Calculations with PBE, performed in ABINIT, are used to find the pressure that brings the volume per atom of CsPbBr3 (cubic perovskite) to 39.64 Å³ within 0.20 Å³. Runs can be carried out at 0, 0.5, 1 and 2 GPa and at no other settings.

Starting at 0 GPa, the calculation yields 43.36 Å³. It is known that pressure lowers the volume per atom. With the value so far too high, 1 GPa was therefore calculated next, giving 41.33 Å³.

A straight line through the last two results reaches the target at about 1.83 GPa. The nearest available setting, 2 GPa, gives 39.74 Å³. This result meets the target within the tolerance. The search was accordingly concluded, three runs having been made in all.